**A search of single layers that contain oxygen for a given ionisation energy**

The task is to find a crystal with an ionisation energy of 4.47 eV, within 0.20 eV, among 16 single layers that contain oxygen. The ionisation energy of each candidate is computed separately with PBE+D3(BJ) in VASP.

For each candidate, the mean nearest-neighbour distance from earlier calculations is:

| candidate | mean nearest-neighbour distance (Å) |
|---|---|
| Sb2S2O | 2.42 |
| MnC2O6 | 1.36 |
| SI2O6 | 1.72 |
| NiPtO4 | 1.93 |
| V2O5 | 1.70 |
| PtO2 | 2.05 |
| NbI2O | 2.35 |
| Sb2Te2O | 2.50 |
| ZrMo2O8 | 1.79 |
| TeO2 | 1.94 |
| Hg3B2O6 | 1.55 |
| IO3 | 1.87 |
| SnO2 | 2.12 |
| AgSO3F | 1.61 |
| In2Cd2O5 | 2.25 |
| Ti2CO2 | 1.88 |

Among single layers that contain oxygen, a larger mean nearest-neighbour distance mostly goes with a lower ionisation energy, according to earlier results. The search uses this rule. A first calculation, for In2Cd2O5, yields an ionisation energy of 7.73 eV. This result is too high. A crystal with a larger mean nearest-neighbour distance is tried next. That is Sb2Te2O, with a mean nearest-neighbour distance of 2.50 Å. It gives 4.54 eV. The condition is satisfied, and the search is complete after two runs.